The following question is considered: at which pressure is a mean nearest-neighbour distance of 1.970 Å obtained for Ca2SbPO6 (Fm-3m), within 0.003 Å? It is answered by calculations with PBE in Quantum ESPRESSO 7.5. The settings open to calculation are restricted to 0, 4, 8 and 12 GPa.

At 0 GPa, the first run yields 1.990 Å. The value obtained so far is too high. Since pressure usually brings the atoms closer together, the next run is made at 4 GPa, which gives 1.976 Å. The change was in the right sense but insufficient. A run further on, at 12 GPa, follows and yields 1.950 Å. The results at 4 GPa and 12 GPa bracket the target. A run is therefore made at 8 GPa, between them, and yields 1.962 Å. The target of 1.970 Å lies between the results for the neighbouring settings 4 GPa and 8 GPa, but neither result falls within the tolerance. The closest is obtained at 4 GPa, with 1.976 Å. A linear interpolation between the two results reaches the target at about 5.7 GPa.